We looked for a crystal with a band gap of 0.7 eV, within 0.1 eV, among 9 films that contain mercury. Each candidate was calculated in turn with PBEsol in GPAW.

The mean nearest-neighbour distance of each candidate was known from earlier calculations and is listed in the following table.

```
candidate        crystal structure                     film  mean nearest-neighbour distance (Å)
HgSe(11-20)               wurtzite                    6.5 Å                                 2.60
ZnHgTeSe(11-20)               P3m1                    4.3 Å                                 2.47
HgS(10-10)                  P3_221                    8.3 Å                                 2.37
MgHgS2(110)                      –  11 Å, Hg at the surface                                 2.61
HgZnTe2(11-20)                 R3m                    8.9 Å                                 2.64
KMg3Hg2Bi3(100)                  –   7 Å, Hg at the surface                                 3.05
Hg3Te2Se(11-20)               P3m1                    9.0 Å                                 2.69
Ti2HgSn(110)                  Pmmm                    7.3 Å                                 2.84
MgHg2SeS2(100)               I-4m2                    4.2 Å                                 2.45
```

In choosing among the candidates, use was made of earlier results for films that contain mercury: those with a larger mean nearest-neighbour distance had mostly shown a smaller band gap.

Starting with HgSe(11-20), the calculation gave 1.1 eV. The result exceeded the target, and a candidate with a larger mean nearest-neighbour distance was chosen, HgZnTe2(11-20) at 2.64 Å. This gave 1.1 eV. As the value was above the target, Hg3Te2Se(11-20) was calculated next, having a larger mean nearest-neighbour distance, 2.69 Å. It gave 0.6 eV. This result met the target of 0.7 eV within the tolerance, so the crystal sought had been identified after three runs.